**Reaching a chosen density of states near the Fermi level in CaTl (CsCl type) by adjusting share of Tl replaced by Cd**

For CaTl (CsCl type), we search for the share of Tl replaced by Cd that yields a density of states near the Fermi level of 0.491 states/eV per atom, allowing a deviation of 0.008 states/eV per atom. Each trial is a calculation with PBEsol in FLEUR. Runs can be made at 0, 33.3, 66.7 and 100 %, but not at values in between or beyond these.

The first run, at 100 %, gives 0.645 states/eV per atom.

The first run already used a setting at one end of the available range, and its value came out too high. Only settings on one side of it are therefore left to try, so the search moves on to 33.3 %, which gives 0.531 states/eV per atom.

If the last two results are joined by a straight line, the target falls at about 10 %. The closest setting on offer is 0 %, which gives 0.490 states/eV per atom.

This meets the target of 0.491 states/eV per atom within the tolerance, and so the search is finished.